Which of 14 crystals that contain magnesium has a minimum direct gap of 3.76 eV, within 0.10 eV? We calculate the minimum direct gap one candidate at a time with PBE in Quantum ESPRESSO. Earlier calculations provide the following volumes per atom for the candidates.

```
candidate           volume per atom (Å³)
MgO (wurtzite)                      12.2
Mg2ZrSnO6 (P4/mmm)                  13.5
Mg4ZnO5 (C2/m)                       9.7
MgZn2O3 (Imm2)                      12.3
MgZnCd2S4 (I-4)                     23.7
MgZn2HgSe4 (Pmm2)                   26.0
MgZnTe2 (P-4m2)                     31.9
Mg2HfTiO6 (Fm-3m)                   12.4
MgTiO3 (P4mm)                       12.9
Mg2GeSn2O8 (C2/m)                   12.2
MgTe (P6_422)                       30.4
Mg2ZrHfO6 (P4/mmm)                  13.7
Mg2ScNbO6 (P4/mmm)                  12.7
MgCd2SnO4 (Amm2)                    15.6
```

We are guided by a trend from earlier results for crystals that contain magnesium: a larger volume per atom mostly comes with a smaller minimum direct gap.

We start with MgZn2O3, which gives 1.45 eV. Since the value falls short, we try MgO, whose volume per atom is smaller at 12.2 Å³. It gives 3.42 eV. The value is too low, and Mg4ZnO5, having a smaller volume per atom of 9.7 Å³, is therefore examined. It gives 3.71 eV. This is the crystal we were after, which completes the search.